### CuSbS2 (Pnma): finding the right biaxial strain in the (001) plane for a target band gap

We want the band gap of CuSbS2 (Pnma) at 0.631 eV, within 0.009 eV, and need the biaxial strain in the (001) plane that gets us there. Method: PBE+D3(BJ), program: GPAW. The structures used here were relaxed with PBE first. The available settings are limited to -0.8, 0, +0.8 and +1.6 %, and the answer must be sought among these.

First run at 0 %: 0.710 eV. Too high so far. To see which direction helps, a second run at +0.8 %: 0.635 eV. Close enough to 0.631 eV, so we're done.